# Setting the formation energy of Zn5Hg3S8 (Pm) by means of share of Hg replaced by Cd

At which share of Hg replaced by Cd does the formation energy of Zn5Hg3S8 (Pm) come to −0.7601 eV/atom, within 0.0060 eV/atom? The search answers this with PBE+D3(BJ) calculations in SIESTA 5.4.2. Calculations are available only at 0, 33.3, 66.7 and 100 %.

The starting point is 66.7 %. There the value is −0.8302 eV/atom.

The value so far is below the target. The direction of change is not yet known. A second run at 100 % gives −0.8672 eV/atom.

A straight line through the last two runs reaches the target at about 4 %. The nearest available setting is 0 %. It gives −0.7571 eV/atom.

The result matches the target of −0.7601 eV/atom within the tolerance. No further run is needed.